For Ca2GeSnF8 (P4mm), the pressure is varied until the band gap is within 0.01 eV of 3.63 eV. All runs use rVV10 in Quantum ESPRESSO. Runs exist for 0, 1, 2, 3 and 4 GPa only. Other settings are not covered.

The first run, at 0 GPa, gives 3.74 eV. 1 GPa is run second. The first run used an extreme setting and gave too high a value, which leaves only settings on one side. The value for 1 GPa is 3.67 eV.

A linear estimate based on the last two runs gives 1.6 GPa. The closest available setting is 2 GPa. It yields 3.60 eV. The target 3.63 eV is bracketed but not met. The results for 1 GPa and 2 GPa, two neighbouring settings, both miss the tolerance. 2 GPa is the closer of the two, with 3.60 eV. A linear fit through both results meets 3.63 eV at about 1.6 GPa.